We want the band gap of BeCdSi2P4 (I-4) to be 0.920 eV, give or take 0.020 eV. The setting we change is the pressure. Each run is a PBEsol calculation in GPAW. Pick from 0, 4, 8, 12 and 16 GPa. Those are the only settings we can run.

Our first setting is 0 GPa. It gives 1.230 eV. Since the first setting was at the end of the list and gave a value that is too high, the remaining settings all lie on one side. We take 4 GPa. The result is 1.152 eV. From the last two runs, a linear estimate puts the target at about 15.9 GPa. We take 16 GPa, the closest available. It gives 0.927 eV. That is within the tolerance, so the search stops here.

For reference, the table collects every run described so far. They appear in the order they were made.

| pressure (GPa) | band gap (eV) |
|---|---|
| 0 | 1.230 |
| 4 | 1.152 |
| 16 | 0.927 |